**Selecting from films with (10-10) faces by electron affinity**

One candidate at a time, the electron affinity is calculated with PW91 in GPAW 26.7.0 until one of 8 films with (10-10) faces gives 1.43 eV within 0.09 eV. Before these calculations, each structure was relaxed with PBEsol. Band gap of each candidate, from earlier calculations:

| candidate | crystal structure | film | band gap (eV) |
|---|---|---|---|
| GaSb(10-10) | wurtzite | 14.9 Å | 0.431 |
| InSb(10-10) | wurtzite | 4.0 Å | 1.206 |
| BeO(10-10) | wurtzite | 11.7 Å | 5.689 |
| Ga5InN6(10-10) | P31m | 14.6 Å | 1.566 |
| SiO2(10-10) | P3_121 | 10.0 Å | 3.951 |
| ZnO(10-10) | wurtzite | 8.4 Å | 1.078 |
| MgO(10-10) | wurtzite | 14.3 Å | 2.955 |
| AlIn5N6(10-10) | P31m | 5.2 Å | 0.319 |

Earlier results for films with (10-10) faces show that a larger band gap mostly goes with a smaller electron affinity. This guides the choice of the next candidate.

Run 1: Ga5InN6(10-10). Result 4.49 eV.

A larger band gap should lower the result. Candidate BeO(10-10) (5.689 eV) gives 1.41 eV.

That matches the target within tolerance. The search ends with this crystal.